Finding the strain along [0001] under uniaxial stress at which Si8Ge3Sn2C3 (P3m1) attains a chosen volume per atom

I sought the strain along [0001] under uniaxial stress at which the volume per atom of Si8Ge3Sn2C3 (P3m1) reaches 18.834 Å³ within 0.010 Å³, using PBE calculations in the unnamed plane-wave code. Calculations can be carried out only at the following settings: -1, 0, +1 and +2 %.

I began at -1 % and obtained 18.747 Å³. The value obtained so far was too low. Since stretching a crystal usually gives it more volume, I chose +1 % as the next setting, which gave 18.914 Å³. A linear estimate from the last two runs places the target near 0.0 %. I therefore ran at 0 %, the closest setting available, and obtained 18.838 Å³. This is close enough to 18.834 Å³ to fall within the tolerance, so no further runs were needed.